**Finding the pressure that gives Be (hcp) a chosen density**

The pressure is varied for Be (hcp). The aim is a density of 1.97 g/cm³, with a tolerance of 0.01 g/cm³. VASP 6.6.1 computes each run with r2SCAN+D4. The available settings are 0, 1.5, 3, 4.5 and 6 GPa. No others can be used.

First run: at 0 GPa, the value is 1.90 g/cm³.

The value so far is too low. We know that pressure raises the density. The next setting is therefore 3 GPa. It gives 1.95 g/cm³.

Draw a straight line through the last two points. It meets the target near 4.2 GPa. At 4.5 GPa, the closest setting, we get 1.97 g/cm³.

The target of 1.97 g/cm³ is met within the tolerance. The search stops here.